**Which pressure gives Te (P3_121) the required volume per atom**

The task is to find the pressure at which the volume per atom of Te (P3_121) reaches 31.8 Å³, within 0.1 Å³. r2SCAN+D3(BJ) calculations in VASP provide the answer. The available runs cover 0, 0.5, 1, 1.5 and 2 GPa and no settings in between.

The search begins at 0 GPa, which gives 34.1 Å³. The current result is too high, and pressure lowers the volume per atom. The search therefore tries 0.5 GPa next and obtains 33.4 Å³. The linear estimate from the last two runs puts the target near 1.64 GPa. We run the closest setting, 1.5 GPa, and get 32.2 Å³. A linear estimate from the last two results points to roughly 1.83 GPa, so the next run goes to 2 GPa, the closest available setting, and returns 31.8 Å³. That result meets the tolerance, and the search ends after four runs.